We want to find the pressure at which the mean nearest-neighbour distance of CsLaMoO5 (P4/nmm) comes to 2.0471 Å, to within 0.0020 Å, using PET-MAD-S 1.6 calculations in UPET 0.3.1. We can run the calculation at 0, 3, 6 and 9 GPa, but not at settings between these values.

Our first calculation was done at 0 GPa. It gives 2.0745 Å. Our current value was too high. Physics helps here: pressure usually brings the atoms closer together. That fixes the side of the next setting, 6 GPa, and the run there gave 2.0479 Å. That result falls inside the tolerance, and the search ends after two runs.